Using Quantum ESPRESSO with PBEsol, several runs were made to find the pressure at which Rb2S (antifluorite) has a density of 3.266 g/cm³, allowing a difference of 0.020 g/cm³. Calculations can only be carried out at the following settings: 0, 1, 2 and 3 GPa.

Starting at 0 GPa, the calculated value is 2.986 g/cm³. At this stage the value is too low. Since pressure raises the density, the search moved to 2 GPa, and the calculation there gave 3.275 g/cm³. The result is within the tolerance, so the search is complete after two runs.